Target: a volume per atom of 21.872 Å³ for AgCl (rock salt), within 0.020 Å³. Setting to vary: strain along [001] under uniaxial stress. Each value is calculated with GFN1-xTB in tblite 0.8.0. Runs are possible only at -1.5, 0, +1.5 and +3 %.

We start at 0 %. The result is 21.717 Å³.

We try +1.5 % next, because the value is too low and stretching a crystal usually gives it more volume. The run gives 21.865 Å³.

The tolerance is met, and no further run is needed.